### Finding the biaxial strain in the (0001) plane that gives Ti4ZnSnN2 (P-6m2) a target mean nearest-neighbour distance

The question is at which biaxial strain in the (0001) plane the mean nearest-neighbour distance of Ti4ZnSnN2 (P-6m2) reaches 2.2514 Å, within 0.0006 Å. This is answered by calculations with LDA in VASP 6.6.1. Calculations can be carried out at -1, -0.5, 0, +0.5 and +1 % only.

At 0 %, a value of 2.2458 Å is obtained. The value so far is too low. Since stretching a crystal usually moves its atoms apart, the next run uses +0.5 %, which gives 2.2487 Å.

The linear estimate based on the last two points is about +0.97 %. Since +1 % is the nearest setting that can be used, it was run next and yields 2.2514 Å. That lies within the tolerance, and no further runs were needed.